The aim is to find the pressure at which the volume per atom of SrTi2SnO6 (P4/mmm) reaches 11.739 Å³, within 0.010 Å³. This is determined with PBEsol calculations in Quantum ESPRESSO. Runs are available at 0, 1.5, 3 and 4.5 GPa and at no intermediate or further settings.

At 0 GPa, the first calculation gives 11.836 Å³.

So far the result is too high. From physics, pressure lowers the volume per atom. Accordingly, 3 GPa was run next, and it gave 11.657 Å³.

Drawing a straight line through the last two points puts the target near 1.6 GPa. The run at 1.5 GPa, the nearest available setting, gives 11.745 Å³.

This is sufficiently close to the target of 11.739 Å³, so the search ends after three runs.